# Screening crystals of four elements by effective hole mass

The search covers 14 crystals of four elements. The goal is an effective hole mass within 0.090 mₑ of 0.703 mₑ, computed with PBE in CP2K 2026.2 for one candidate after another. The crystal structures had been relaxed with PBEsol before these calculations.

The band gap of every candidate is known from earlier calculations and listed below.

```
candidate    structure  band gap (eV)
CaLi2Ta2O7      I4/mmm           2.19
BaHg2Si2Se7         Pc           1.07
ScAlCu2O4         P312           2.15
MgZn6CdO8           Cm           0.85
HfGe2SnO6       P4/mmm           1.46
YScTa2O8            P2           4.20
Mg2TiGeO6           R3           3.26
NbInSn2O6       P4/mmm           1.17
Li2NbSbO6          R-3           2.77
MgHgW2O8            P2           2.45
BaTiAl2O6       P2_1/m           1.65
SrCaW2O8           I-4           4.23
Al2Ga3InN6        P31m           2.17
BaSn2PbO6         Amm2           1.06
```

The choice follows a trend from earlier results for crystals of four elements: where the band gap is larger, the effective hole mass is mostly larger as well. CaLi2Ta2O7 is calculated first and gives 1.597 mₑ. The last result is above the target, so NbInSn2O6 follows, whose band gap of 1.17 eV is smaller. It yields 0.691 mₑ. That matches the target of 0.703 mₑ, and the search among the crystals stops here.